# Films that contain caesium screened for a prescribed surface energy

From a set of 13 films that contain caesium, a crystal with a surface energy of 0.26 J/m², allowing a deviation of 0.03 J/m², is to be found. Each candidate is calculated individually in VASP at the PBEsol level.

Earlier calculations provide the mean nearest-neighbour distance for each candidate. These values are collected below.

| candidate | crystal structure | film | mean nearest-neighbour distance (Å) |
|---|---|---|---|
| CsI(110) | CsCl type | 9.6 Å | 3.8743 |
| Cs2ZrI6(111) | Fm-3m | 20.0 Å | 3.1035 |
| CsRbPt3S4(110) | Fmm2 | 8.3 Å | 2.5423 |
| Cs2TiBr2Cl4(110) | Imm2 | 18.0 Å | 2.6553 |
| CsPbBr3(010) | Pnma | 4.5 Å | 2.9175 |
| CsMn2P2(101) | I4/mmm | 3.6 Å | 2.4553 |
| CsAuO(100) | Cmcm | 8.7 Å | 2.3197 |
| Cs2HfCl6(111) | Fm-3m | 11.9 Å | 2.6939 |
| Cs2TiPCl(11-20) | P-6m2 | 6.4 Å | 2.9535 |
| CsGaSe3(010) | P2_1/c | 12.8 Å | 2.6290 |
| CsRb(010) | P2_1/m | 16.8 Å | 4.9391 |
| CsCoCuS2(100) | I-4m2 | 7.7 Å | 2.4504 |
| CsSbO2(001) | C2/c | 4.7 Å | 2.1671 |

Earlier results for films that contain caesium show that those with a larger mean nearest-neighbour distance mostly have a lower surface energy. This is used to guide the choice of candidates. As the first candidate, Cs2TiPCl(11-20) is calculated, and its surface energy comes out as 0.16 J/m². The last result falls short of the target. A candidate with a smaller mean nearest-neighbour distance is therefore calculated: Cs2HfCl6(111) (2.6939 Å), which yields 0.06 J/m². Contrary to expectation, Cs2HfCl6(111) gives a value further from the target. This indicates that the mean nearest-neighbour distance is not all that counts, and further candidates are considered. A smaller mean nearest-neighbour distance is sought in the next candidate because the last result lies below the target. This leads to CsSbO2(001), with 2.1671 Å, which gives 0.26 J/m². The target is met by CsSbO2(001), with a value of 0.26 J/m². The search required three runs.